The question is at which biaxial strain in the (0001) plane the density of Ga2Ge2Te5 (P-3m1) reaches 6.22 g/cm³, within 0.01 g/cm³. Calculations with rev-vdW-DF2 in VASP answer it. The calculations cover only the settings -2.4, -1.2, 0, +1.2 and +2.4 %.

A first run is made at +2.4 %. The result is 6.18 g/cm³.

So far the value is too low. It is known that stretching a crystal usually lowers its density. The search therefore moves to +1.2 %, which gives 6.22 g/cm³.

This result, 6.22 g/cm³ at +1.2 %, meets the target of 6.22 g/cm³. The search needed two runs.